Finding the biaxial strain in the (0001) plane that gives Li4NCl (R-3m) a target minimum direct gap

The question is which biaxial strain in the (0001) plane brings the minimum direct gap of Li4NCl (R-3m) to 2.01 eV within 0.01 eV. I calculate this with LDA in GPAW 26.7.0. Only the settings -1, -0.5, 0, +0.5 and +1 % can be calculated here.

Starting at 0 %, I get 2.03 eV. As the value is too high and one run leaves the direction open, my second run is at +1 %, with 1.98 eV.

A linear estimate gives about +0.40 %. The nearest setting to that is +0.5 %, where the result is 2.01 eV. With this, the search is done. The result is within the tolerance, and it took three runs.